Which pressure brings the lattice parameter a of ZnS (zinc blende) to 5.357 Å, within 0.007 Å, was established by successive PBE calculations with VASP. Calculations are available only at 0, 2, 4 and 6 GPa, so the search is confined to these settings.

The value obtained at 0 GPa, the starting point, is 5.445 Å. Because pressure usually shortens the lattice parameters, a result that is too high points to the side of the range where 4 GPa lies, and the run at that setting gave 5.353 Å. That result falls within the tolerance, which brought the search to an end. An interpolation between the calculated points places an exact value of 5.357 Å near 3.83 GPa.